The aim is to find the share of Bi replaced by As at which the effective hole mass of Ca4Bi2O (I4/mmm) reaches 0.210 mₑ, to within 0.004 mₑ. This is determined from calculations with PBEsol in VASP. Runs can be carried out at 0, 25, 50, 75 and 100 %, and nowhere in between.

At 0 %, the first calculation gives 0.177 mₑ. With the first result too low at an end of the range, only one side of the settings was left to try. Setting 50 % came next and yielded 0.220 mₑ. The results at 0 % and 50 % bracket the target. A run at 25 %, which lies between them, gives 0.211 mₑ. This meets the target within the tolerance, so the search is complete after three runs.